**Picking a crystal with a set mean nearest-neighbour distance from crystals that contain chromium**

Calculations with r2SCAN, run in GPAW, are made one candidate at a time to find which of 9 crystals that contain chromium reaches a mean nearest-neighbour distance of 2.57 Å, within 0.02 Å. Each candidate is listed here with its mean atomic mass, which needs no new calculation.

\begin{tabular}{lr}
\hline
candidate & mean atomic mass (u) \\
\hline
Ta3Cr5 (P4/mmm) & 100 \\
Cr2SbTe (P-6m2) & 88 \\
Cr2Mo2C3 (C2/m) & 47 \\
CrPbO3 (cubic perovskite) & 61 \\
LiCrRu2 (Heusler) & 65 \\
CrRu2Si (Heusler) & 71 \\
CrMoN2 (P-3m1) & 44 \\
Cr3Pt (Pm-3n) & 88 \\
CrWO6 (P4/mmm) & 41 \\
\hline
\end{tabular}

Among crystals that contain chromium, a higher mean atomic mass mostly goes with a larger mean nearest-neighbour distance, according to earlier results. The search uses this to choose the next candidate. For CrPbO3, the first candidate, the calculated mean nearest-neighbour distance is 2.09 Å. To bring the value up, the search moves to a higher mean atomic mass. With 88 u, Cr2SbTe is chosen, and it gives 2.80 Å. To bring the value down, the search moves to a lower mean atomic mass. With 71 u, CrRu2Si is chosen, and it gives 2.55 Å. The result is close enough to 2.57 Å, so this crystal is the one the search was looking for.